Calculations with PET-MAD-S 1.6 in UPET are used to find, among 11 crystals of space group P3m1 that contain tin, one whose volume per atom equals 22.21 Å³ within 0.50 Å³. One candidate is calculated at a time. The following table gives the known mean atomic mass for all candidates.

```
candidate,mean atomic mass (u)
Li6AlSn5,55
Si4GeSn3,68
CdSnPbSe3,113
Ge2Sn3C,86
Si4Ge3Sn,56
Si5SnC6,28
Ge11Sn5,87
Sr4AlIn3Sn4,100
SiGe4Sn,73
Si5Ge6Sn,58
TiSi4SnC4,33
```

In earlier results for crystals of space group P3m1 that contain tin, the volume per atom was mostly larger when the mean atomic mass was higher. This tendency is used to select among the candidates. TiSi4SnC4 is taken first. Its volume per atom comes out as 13.21 Å³. Since the result is below target, Si4GeSn3 is chosen for its higher mean atomic mass of 68 u. It gives 25.85 Å³. On a straight line through the last two points, the target corresponds to a mean atomic mass of approximately 58 u. The nearest remaining crystal, Si5Ge6Sn (58 u), gives 22.53 Å³. As the result falls within the tolerance, this crystal is the one the search was for.